To find a crystal among 11 films with (010) faces that contain phosphorus with an electron affinity of 3.48 eV (within 0.04 eV), candidates were calculated one after another at the WC level using GPAW. Prior to these calculations, all structures were relaxed with PBEsol. The following table collects the band gaps of the candidates, which are known from earlier calculations.

```
candidate        crystal structure    film  band gap (eV)
In3SbAsP(010)                 Imm2  10.9 Å          0.546
Ga2InP3(010)                  Imm2  17.7 Å          0.788
GaInAsP(010)                    Pm  18.3 Å          0.912
Ga3SbAsP(010)                 Imm2   4.1 Å          0.910
Al2GaIn2P5(010)                 Cm   4.0 Å          1.986
Al2GaP3(010)                  Imm2  11.6 Å          1.178
AlGaPN(010)                     Cm   3.5 Å          2.939
GaIn2As2P(010)                  Cm   4.2 Å          1.660
Al2Ga3AsP4(010)                 Cm   7.8 Å          1.157
GaIn2P3(010)                  Imm2  12.1 Å          1.130
AlGaInP3(010)                   Cm   7.9 Å          1.330
```

In earlier results for films with (010) faces that contain phosphorus, crystals with a larger band gap mostly had a smaller electron affinity, which guides the selection here. The first candidate is GaIn2P3(010), with a calculated electron affinity of 3.95 eV. With the result above the target, we turned to GaIn2As2P(010), whose band gap of 1.660 eV is larger, and found 3.50 eV. The search therefore ends with this crystal, which is the one that was sought.